# Which of the crystals with the half-Heusler structure has the wanted transverse speed of sound

A transverse speed of sound of 2.332 km/s, within 0.060 km/s, is wanted from one of 11 crystals with the half-Heusler structure. Calculations with PBE in Quantum ESPRESSO test the candidates one after another.

The table below shows the volume per atom of each candidate, as found in earlier calculations.

\begin{tabular}{lr}
\hline
candidate & volume per atom (Å³) \\
\hline
LiZnP & 15.807 \\
YAuSn & 25.529 \\
HfNiPb & 20.053 \\
ScAuSn & 22.984 \\
MnPtSb & 20.156 \\
TiNiGe & 15.162 \\
NbFeSb & 17.654 \\
NaBeAs & 16.745 \\
YNiBi & 22.785 \\
ZrNiGe & 17.044 \\
YPtBi & 25.526 \\
\hline
\end{tabular}

For crystals with the half-Heusler structure, earlier results show that a larger volume per atom mostly goes with a lower transverse speed of sound. This guides the choice.

First comes YAuSn, with a result of 2.119 km/s. That is too low. So we take a crystal with a smaller volume per atom: YPtBi, at 25.526 Å³. It gives 1.953 km/s. With YPtBi, the value moved away from the target. So the volume per atom does not settle the result by itself. We keep searching. Since the value is too low, the next candidate has a smaller volume per atom. That is ScAuSn, with 22.984 Å³. Its result is 2.249 km/s. A linear estimate from the last two points gives a volume per atom of about 22.271 Å³. Of those left, YNiBi comes nearest, with 22.785 Å³. It gives 2.374 km/s. This crystal fits. No further candidate is needed.